Goal: find, among 13 crystals of space group F-43m, a crystal whose maximum atomic spin moment is 6.8 μB within 0.1 μB. Calculations use PBE in VASP, one candidate at a time.

Earlier calculations already give the density of states near the Fermi level of every candidate, listed below.

```
candidate   DOS within 0.2 eV of the Fermi level (states/eV per atom)
ZrNi5                                                            1.17
BaSrCrBiS6                                                       0.92
Co2AgSn                                                          1.37
TiCu4W                                                           1.17
MnCoNiSi                                                         0.91
MnAlNiSn                                                         0.68
SrZrTiFeO6                                                       0.40
GdCdHgPt                                                         0.60
TiNbCo4                                                          1.49
MnNiGeSn                                                         0.87
CoNi2Mo                                                          1.12
TaNbCo4                                                          1.53
CoAuPtSn                                                         0.98
```

Earlier results for crystals of space group F-43m show that those with a higher density of states near the Fermi level mostly have a smaller maximum atomic spin moment. This guides the choice among the candidates. First candidate: TaNbCo4, with a maximum atomic spin moment of 0.3 μB. Too low. Next is GdCdHgPt, which has a lower density of states near the Fermi level (0.60 states/eV per atom), giving 6.8 μB. This is the crystal we were looking for, so the search stops here.